## A screen of crystals of space group Cmm2 for a chosen band gap

Among 9 crystals of space group Cmm2, we look for one whose band gap comes to 3.27 eV, with a tolerance of 0.09 eV. We compute the band gap candidate by candidate, using HSE06@PBE in GPAW. The calculations use crystal structures that we relax beforehand with r2SCAN.

Before the search, we collect the known mean atomic mass of every candidate in a table.

```
candidate      mean atomic mass (u)
Si2GeSnO8                        31
MgZn2CdTe2Se2                    85
Zn2CdHgTe2Se2                   107
Sr2Ca2As2O                       60
ZrGeSn2O8                        44
Mg3Zn3Cd2S8                      47
Mg3Be3Cd2S8                      36
Hf2TaIrO8                        72
Mg2BiSb3O12                      45
```

Earlier results show a trend for crystals of space group Cmm2. When their mean atomic mass is higher, their band gap is mostly smaller, so I let this guide the choice.

1. For the first candidate, Mg3Be3Cd2S8, we obtain 3.87 eV.
2. Because the result is too high, we move to a higher mean atomic mass and choose Mg3Zn3Cd2S8 (47 u). Its result is 3.25 eV.

The search stops here, after two runs, because this crystal meets the target closely enough.